# Candidates with a given formation energy from crystals that contain silicon

Among 11 crystals that contain silicon, one with a formation energy within 0.080 eV/atom of −2.704 eV/atom is sought. Calculations with PBE in CP2K 2026.2 are run for one candidate at a time.

The table below lists the volume per atom of each candidate, taken from earlier calculations.

```
candidate      structure  volume per atom (Å³)
Si2GeSnO8          I-4m2                 10.47
Si4GeSn2PbC4          Cm                 17.92
YIr2Si2           I4/mmm                 16.53
Ni2Pt2SiGe3           Pm                 15.10
HfTi3Si2Ge2           Pm                 16.17
HfV3Si8             Amm2                 14.03
Hf2TiSi6            C222                 15.54
ZnAgSi             P-6m2                 17.23
Ti3SiO8              R-3                  9.23
Ni2PdPtRu2Si3       Amm2                 13.15
ZrWSi3Ge            Amm2                 15.50
```

Among crystals that contain silicon, a larger volume per atom has mostly gone with a higher formation energy in earlier results, and the search uses this as a guide.

For Si2GeSnO8, the first candidate, the result is −1.785 eV/atom.

Since the value is above the target, a candidate with a smaller volume per atom is chosen: Ti3SiO8, at 9.23 Å³. Its result is −2.678 eV/atom.

With this result, the search has found its crystal.